The search covers 13 gallium-doped crystals and seeks a substitution energy of 0.45 eV, within 0.10 eV. Each step is one MACE-MPA-0 calculation in MACE 0.3.16.

Each candidate's distance to the site's neighbours, as found in earlier calculations, is given in the table.

```
candidate  crystal structure                      defect  mean distance to neighbours (Å)
CaCN2                   R-3m  Ga-doped, cell of 32 atoms                            1.728
AlAg                      Pm  Ga-doped, cell of 32 atoms                            2.887
NiSi2               fluorite  Ga-doped, cell of 24 atoms                            2.409
SiGe6                     Cm  Ga-doped, cell of 28 atoms                            2.442
Si3Ge5Sn2                R3m  Ga-doped, cell of 30 atoms                            2.486
HfSn3O8                 P2/m  Ga-doped, cell of 24 atoms                            2.018
ZrSiO4                I4_1/a  Ga-doped, cell of 60 atoms                            1.862
NaAlSi                P4/nmm  Ga-doped, cell of 24 atoms                            2.667
Si2GeN4                   P1  Ga-doped, cell of 28 atoms                            1.892
Hf3Sb               P6_3/mmc  Ga-doped, cell of 24 atoms                            3.073
ZrCuSi2               P4/nmm  Ga-doped, cell of 32 atoms                            2.744
Si7Ge                    R3m  Ga-doped, cell of 32 atoms                            2.386
TaNbWSi6                  P2  Ga-doped, cell of 36 atoms                            2.839
```

In earlier results for gallium-doped crystals, distances to the site's neighbours and substitution energies mostly move in opposite directions. A larger distance to the site's neighbours thus suggests a lower substitution energy. Ga-doped NiSi2 is calculated first and gives −0.13 eV. To raise the result, the next crystal has a smaller distance to the site's neighbours: Ga-doped Si7Ge, 2.386 Å, giving 0.35 eV. This crystal meets the target 0.45 eV, and the search ends.